### Finding a target formation energy within crystals that contain phosphorus

Using PBE in VASP, I calculate the formation energy of 11 crystals that contain phosphorus one at a time until one gives -0.257 eV/atom within 0.030 eV/atom.

The volume per atom of each candidate is known from earlier calculations and is listed below.

```
candidate	structure	volume per atom (Å³)
Cs2CoP2	Cmcm	31.0
AlGaAsP	I2_12_12_1	22.2
Y2Ni3P5	Ibam	15.1
AlIn2Sb2P	P3m1	30.9
Rb5FeP2	P6_3/mmc	37.6
GaIn2P3	Cc	24.4
ReMoP2	P-3m1	14.4
Al6P2C3	R-3m	14.6
GaInP6O18	P1	13.2
HfMn6SiP3	P-6m2	12.4
ScFe3Ru3P4	P-6m2	12.8
```

In earlier results for crystals that contain phosphorus, the formation energy mostly rises with the volume per atom, so a larger volume per atom points to a higher formation energy. I picked candidates on that basis.

Starting with Y2Ni3P5, I obtain a formation energy of -0.769 eV/atom. Since the value is below the target, I choose GaIn2P3, whose volume per atom is larger at 24.4 Å³. Its result is -0.278 eV/atom. So this crystal is the one I was looking for, found after two runs.